**Adjusting the share of Cu replaced by Mn to set the volume per atom of CuO (P4_2/mmc)**

In this section, the share of Cu replaced by Mn was sought at which the volume per atom of CuO (P4_2/mmc) reached 11.09 Å³ to within 0.05 Å³. The runs were made with r2SCAN in the unnamed plane-wave code. No settings other than 0, 25, 50, 75 and 100 % could be used for the runs.

A first run was made at 100 %. It gave 11.68 Å³. The first run used the extreme setting at one end of the available range, and its value was already too high. Only settings on one side of it could therefore bring the value down, and the next run used 50 %, which gave 11.26 Å³.

A straight line through the last two runs reached the target at about 30 %. The nearest available setting was 25 %, which gave 11.06 Å³. Since the value was within the tolerance, the search concluded, having required three runs in all.